At which pressure does the mean nearest-neighbour distance of BaHfH6 (R-3m) come to 1.9527 Å, within 0.0010 Å? Calculations with PET-OMAD-S, carried out in UPET, are used to answer this. Only the settings 0, 1.5, 3 and 6 GPa are available for the runs.

The first run, at 0 GPa, gives 1.9824 Å. The result so far is too high, and since pressure usually brings the atoms closer together, the setting 1.5 GPa is the appropriate next step. It gives 1.9742 Å. The straight line through the two most recent results meets the target at roughly 5.4 GPa. At 6 GPa, the nearest setting available, the result is 1.9531 Å. The result agrees with the target of 1.9527 Å within the tolerance, so the search is complete after three runs.